The biaxial strain in the (100) plane at which the volume per atom of HfTi2N3 (I4/mmm) reaches 10.580 Å³, within 0.020 Å³, was determined by calculations with SevenNet-0 in SevenNet. No runs can be made at settings other than -1.2, 0, +1.2 and +2.4 %.

A value of 10.305 Å³ was obtained from the first run, at −1.2 %. Because the result so far was too low and stretching a crystal usually gives it more volume, 0 % was chosen next. It gave 10.441 Å³. A linear estimate from the last two runs puts the target at about +1.2 %, so the nearest setting available, +1.2 %, was used next. It gave 10.576 Å³. This agrees with the target of 10.580 Å³ within the tolerance. In total, three runs were made.